The aim is to find the biaxial strain in the (100) plane at which the density of Bi3SbTe6 (Cm) reaches 7.74 g/cm³, within 0.01 g/cm³. This is determined by calculations with PBE+D3(BJ) in VASP. Results may be obtained at -2, -1, 0, +1 and +2 %, but not at intermediate or other settings.

The first run, at 0 %, gives 7.60 g/cm³.

At this stage the result was too low. It is known that stretching a crystal usually lowers its density. Accordingly, the search moved to −1 %, where the calculated value was 7.67 g/cm³.

Drawing a straight line through the two latest results gives about −2.0 % for the target. The run is made at −2 %, the nearest available setting, and yields 7.74 g/cm³.

This result lies within the tolerance, and the search ended.